**Screening crystals of space group R-3m for a target maximum zone-centre phonon frequency without LO shift**

Target: a maximum zone-centre phonon frequency without LO shift of 210.79 cm⁻¹, within 20.00 cm⁻¹. Candidates: 16 crystals of space group R-3m. Method: PET-MAD-S 1.6 in UPET, one candidate at a time.

The following table gives the known bulk modulus of the candidates. All values are from earlier calculations.

| candidate | bulk modulus (GPa) |
|---|---|
| Y3Sc4N7 | 166 |
| Sc4GaN5 | 212 |
| Zr5C2N3 | 216 |
| Mg4GaSb | 46 |
| TiTaSi2 | 139 |
| Ta8C5 | 241 |
| Sc4InN5 | 197 |
| Al2CS | 142 |
| Li4AgBr5 | 31 |
| Hf3Si3N8 | 254 |
| Y2Sc2Al3N7 | 197 |
| BaSrCl2F2 | 30 |
| SrLa | 16 |
| AlGa4N5 | 251 |
| Sc4AlN5 | 210 |
| Cd2AsI | 44 |

In earlier results for crystals of space group R-3m, the bulk modulus and the maximum zone-centre phonon frequency without LO shift mostly rise together. A higher bulk modulus points to a higher maximum zone-centre phonon frequency without LO shift. This guides the search.

The search begins with Li4AgBr5, which gives 350.03 cm⁻¹. Too high. We pick a candidate with a lower bulk modulus, SrLa (16 GPa). The result is 105.37 cm⁻¹. The last two results give a linear estimate: a bulk modulus of about 22 GPa. Of the candidates left, BaSrCl2F2 is closest, at 30 GPa. It gives 247.33 cm⁻¹. The search ends without a match. Based on the results so far and the search rule, the wanted crystal should have a bulk modulus between 16 GPa and 30 GPa. No untried candidate has a bulk modulus in that range. The closest result was for BaSrCl2F2, with 247.33 cm⁻¹.